The transverse strain of Ni3Cu3Sn2 (Pm) should come to -0.220 %, within 0.050 %. The question is which strain along [001] under uniaxial stress achieves this, and MACE-MPA-0 calculations in MACE settle it. Runs were possible at a fixed set of values, namely -1.5, -0.75, +0.75 and +1.5 %.

We start at +1.5 %. The result is -0.474 %. The result is too low. Basic physics says that a crystal that is stretched in one direction usually shrinks across it. This makes +0.75 % the sensible next setting. It returns -0.235 %. It lies within the tolerance of the target. No further run is needed.